For Mg5ZnO6 (Cmmm), the lattice parameter a depends on the pressure. The aim is a lattice parameter a of 4.16 Å, within 0.01 Å. We calculate it with PBEsol in VASP. The choice of setting is limited. A run can be made at 0, 4, 8 and 12 GPa only.

We begin at 0 GPa. The result is 4.22 Å.
The current value is too high. We recall that pressure usually shortens the lattice parameters. This points to 8 GPa as the next setting, and the calculation gives 4.16 Å.
This lies within the tolerance of the target, so the search ends.